We seek the strain along [001] under uniaxial stress at which the uniaxial stress of NbW (Amm2) reaches -1.8 GPa within 0.3 GPa, using calculations with PBEsol in VASP. Calculations are available only at -1.6, -0.8, +0.8 and +1.6 %.

The first run, at +1.6 %, gives 3.0 GPa. As more stretching needs more tensile stress and the result so far is too high, the search moves to +0.8 %, giving 1.5 GPa. A linear estimate from the last two runs puts the target at about -0.96 %. The nearest setting available is -0.8 %, which gives -1.8 GPa. This lies within tolerance, so the search stops after three runs.